### Locating the biaxial strain in the (001) plane at which LaTaO4 (Cmc2_1) reaches the wanted band gap

At which biaxial strain in the (001) plane does the band gap of LaTaO4 (Cmc2_1) come to 3.33 eV, within 0.01 eV? We answer this with PBE runs in VASP. Before these calculations, another method, LDA, relaxes the crystal structures. The only settings we can calculate are 0, +0.5, +1 and +1.5 %.

Starting point +1 %. Result: 3.27 eV.

The result lies below the target. To find out which way to go, we run at 0 % and get 3.38 eV.

Drawing a straight line through the last two points puts the target near +0.45 %. At +0.5 %, the nearest option, we obtain 3.33 eV.

This is within the tolerance, so the search stops here.